For HfSe2 (CdI2 type), the lattice parameter a should come to 3.7342 Å, within 0.0009 Å, and the task is to find the share of Hf replaced by Zr that does this. Calculations are made with PET-OMat-S+D3(BJ) in UPET. The setup allows runs at 0, 25, 50, 75 and 100 %, with no settings in between or beyond these.

The first run, at 100 %, gives 3.7418 Å. The value from the first run, taken at an end of the range, was too high. The settings left to try all lie on the same side of it. Of these, 50 % is next, with a result of 3.7343 Å. This meets the target of 3.7342 Å within the tolerance, which ends the search.